**Search over the biaxial strain in its plane for a desired maximum atomic spin moment of CrPSe4 (single layer)**

The target is a maximum atomic spin moment of 3.161 μB for CrPSe4 (single layer), to within 0.005 μB. Runs with HSE06 in VASP at different values of the biaxial strain in its plane are used to locate it. Structural relaxation had been done separately, with PBEsol, prior to the calculations reported here. The available settings for this search are 0, +1.5, +3 and +6 %, so the answer has to be taken from these alone.

Starting at +1.5 %, we obtain 3.141 μB.
Because the value lies below the target and the direction is not yet known, we add a run at +3 %. It yields 3.161 μB.
This is within the tolerance, and the search ends with two runs in total.